Finding a crystal with a given minimum direct gap among crystals of space group C2/m

The search covers 14 crystals of space group C2/m, with the goal of a minimum direct gap of 6.4 eV within 0.2 eV. One candidate at a time is calculated with PBE0@PBE, run in GPAW 26.7.0. The geometries of the crystals come from an earlier relaxation with PBE. For all candidates, the mean atomic mass is known in advance, as shown below.

```
candidate  mean atomic mass (u)
NbAlO4                    30.65
HfSn3O8                   55.22
Na3Li2Cl5                 26.01
In2Si2O7                  36.16
SiSn3O8                   42.68
CdSnO3                    55.82
Sr2P2CCl2                 45.73
Y4PClO4                   48.60
Ba2LaNbS6                 69.88
GeSn3O8                   46.40
GePbI4                   131.24
CdSn2O3                   66.30
LaLuO3                    72.38
Al2O3                     20.39
```

Among crystals of space group C2/m, a higher mean atomic mass has mostly gone together with a smaller minimum direct gap in earlier results, and the search uses this as a guide. For Al2O3, the first candidate, the result is 7.2 eV. To bring the value down toward the target, we move to a higher mean atomic mass with NbAlO4, whose mean atomic mass is 30.65 u. Its result is 6.5 eV. Its result matches the target of 6.4 eV within the tolerance, so the search stops after two runs with this crystal.